For HfSn3O8 (C2/m), the lattice parameter a depends on share of O replaced by N. The aim is a value of 9.7093 Å, within 0.0030 Å. The calculations are done with PBE in the unnamed code. The settings at which a calculation may be performed are restricted to 0, 4.17, 6.25 and 12.5 %.

Start at 12.5 %. The result is 9.7552 Å. The first value was too high. It came from a setting at the end of the range. Every other setting lies on the same side. We try 4.17 % and get 9.7046 Å.

The target lies between the results at 4.17 % and 12.5 %. So the next run is at 6.25 %, between them. It gives 9.7174 Å. Result: no setting fits. The neighbours 4.17 % and 6.25 % straddle the target of 9.7093 Å. Both miss it by more than the tolerance. The closer value is 9.7046 Å, for 4.17 %. A straight line between the two results reaches the target at about 4.9 %.